The target is a film height of 2.84 Å for CaCdCl4 (single layer), within 0.01 Å. To find the strain along the line at right angles to a shortest lattice vector under uniaxial stress that gives it, runs with PET-OMat-S in UPET 0.3.1 were made. For this search, the permitted settings are -3, -1.5, 0, +1.5 and +3 % and no others.

Starting at 0 %, the calculation yields 2.88 Å.

Since the value is too high and the direction is not yet known, a second run follows at +3 %, giving 2.84 Å.

After two runs, the setting +3 % gives 2.84 Å, which meets the target.